To find the strain along [110] under uniaxial stress that brings the volume per atom of Cu3AsS4 (P-43m) to 18.705 Å³ within 0.010 Å³, a series of PET-OMat-S calculations was run in UPET. Calculations are, however, available only at -2, -1, 0, +1 and +2 %, so the answer must be drawn from these settings alone.

We begin at 0 %, which gives 18.684 Å³.

It is known that stretching a crystal usually gives it more volume. As the result obtained so far is too low, the search moves accordingly to +2 %, where the value is 18.796 Å³.

With the target enclosed by the runs at 0 % and +2 %, the calculation is repeated at +1 %, which gives 18.741 Å³.

No setting meets the requirement. The target of 18.705 Å³ lies between the results for 0 % and +1 %, which are neighbouring settings, but neither result is within the tolerance. The closer of the two is 0 %, with 18.684 Å³. Linear interpolation between them reaches the target at about +0.4 %.

A complete record of the runs, in the order made, is given in the table below.

```
strain (%),volume per atom (Å³)
0,18.684
2,18.796
1,18.741
```